We want the share of Cl replaced by Br at which Cs2SnI3Cl3 (Fmm2) has a lattice parameter a of 11.49 Å, give or take 0.02 Å. The runs below use PBE in VASP. Only the following settings are available for the runs: 0, 33.3, 66.7 and 100 %.

I started at 33.3 %, which gives 11.44 Å. This falls short of the target. To find out which way to move, the next run is at 100 %, and it comes out at 11.60 Å. A linear estimate from the last two runs says about 54 %. So the next run is at 66.7 %, the nearest available, giving 11.53 Å. So the search finishes without a setting that works. The target 11.49 Å lies between the values for the adjacent settings 33.3 % and 66.7 %, and neither is within tolerance. 66.7 % is the nearer of the two at 11.53 Å. Drawing a straight line between them gives an estimate of about 52 %.

All of the runs discussed so far, in the sequence they were performed:

```json
[
  {"share replaced (%)": 33.3, "a (Å)": 11.44},
  {"share replaced (%)": 100, "a (Å)": 11.60},
  {"share replaced (%)": 66.7, "a (Å)": 11.53}
]
```